The pressure at which HfPdSi (Pnma) reaches a chosen maximum zone-centre phonon frequency without LO shift

We look for the pressure that brings the maximum zone-centre phonon frequency without LO shift of HfPdSi (Pnma) to 405 cm⁻¹, allowing a deviation of 2 cm⁻¹. The runs are PET-MAD-S 1.6+D3(BJ) calculations carried out in UPET. Calculations are available only at 0, 5, 10 and 15 GPa, so the answer has to be chosen from among these settings.

The search opens with a run at 0 GPa, which gives 371 cm⁻¹. We started at one end of the available settings, and the value there is too low. Only the settings on the opposite side can help, so the next run uses 5 GPa and yields 388 cm⁻¹. A straight line through the last two runs reaches the target at about 10.0 GPa. The nearest available setting is 10 GPa, which gives 405 cm⁻¹. That is close enough to the target, and the search is complete after three runs.